# Finding the strain along [100] under uniaxial stress at which Mo2C (Pbcn) has a desired uniaxial stress

To establish the strain along [100] under uniaxial stress at which the uniaxial stress of Mo2C (Pbcn) equaled 2.8 GPa to within 0.6 GPa, a series of PET-MAD-S 1.6 calculations was run in UPET. Only the settings -3, -1.5, +1.5 and +3 % were available for the calculations.

The search began at -1.5 %, which gave -3.0 GPa. The value obtained so far was too low. Since more stretching needs more tensile stress, the search moved to +1.5 %, which gave 3.1 GPa. The target of 2.8 GPa was thus met within the tolerance, and no further runs were made. From interpolation between the runs, the exact target of 2.8 GPa was estimated at about +1.35 %.